# Matching a wanted effective electron mass within a set of crystals that contain zirconium

Which of 9 crystals that contain zirconium has an effective electron mass of 0.77 mₑ, within 0.01 mₑ? The effective electron mass is calculated for one candidate at a time, with LDA in GPAW. These calculations start from structures relaxed with a different method, PBE. The band gap of every candidate is known from earlier calculations. We list them below.

```
candidate      structure  band gap (eV)
ZrCuAgS3            Cmcm          0.454
Zr2Si2GeSnN8          Pm          1.732
ZrSiC2               R3m          0.940
Zr2SiGeO8           Cmmm          1.101
ZrGeO4              Cmmm          1.131
Ba4ZrHf2TiO12       I4mm          2.553
ZrSiC2            P6_3mc          0.783
ZrSi4GeN8             Pm          2.589
ZrSiGeN4              Pm          1.734
```

Among crystals that contain zirconium, a larger band gap mostly goes with a larger effective electron mass. This follows from earlier results and guides the search.

1. First, ZrGeO4 is calculated. The result is 0.34 mₑ.
2. The result is below the target. The next choice is ZrSi4GeN8, with a larger band gap of 2.589 eV. It gives 0.77 mₑ.

The result for ZrSi4GeN8 is 0.77 mₑ, which meets the target of 0.77 mₑ. The search needed two runs.